Finding the biaxial strain in the (001) plane that gives Ta2NbRu3 (P4/mmm) a target density of states near the Fermi level

Using VASP 6.6.1 at the PBE level, we search for the biaxial strain in the (001) plane that brings the density of states near the Fermi level of Ta2NbRu3 (P4/mmm) to 0.792 states/eV per atom within 0.007 states/eV per atom. The accessible settings are limited to -3, -2, -1 and 0 %.

Initially, at 0 %, the value is 0.760 states/eV per atom. An initial calculation at the limit of the range gave a value below the target. Only settings in one direction are therefore left, and −2 % follows with 0.847 states/eV per atom. The linear estimate from the last two runs is about −0.7 %. At −1 %, nearest to it, the result is 0.794 states/eV per atom. Agreement with the target of 0.792 states/eV per atom is within the tolerance, which concludes the search after three runs.